# Finding the share of S replaced by I at which CdS (zinc blende) reaches a target maximum gap near the Fermi level

This section determines which share of S replaced by I brings the maximum gap near the Fermi level of CdS (zinc blende) to 0.981 eV within 0.006 eV, using PBEsol in the unnamed code. Calculations are available only at 0, 3.7, 6.25 and 12.5 %.

A first calculation at 6.25 % yields 0.965 eV. A value below the target after one run leaves the direction open, so the next run is placed at 3.7 %. The result is 0.980 eV. This lies within the tolerance, and the search ends after two runs.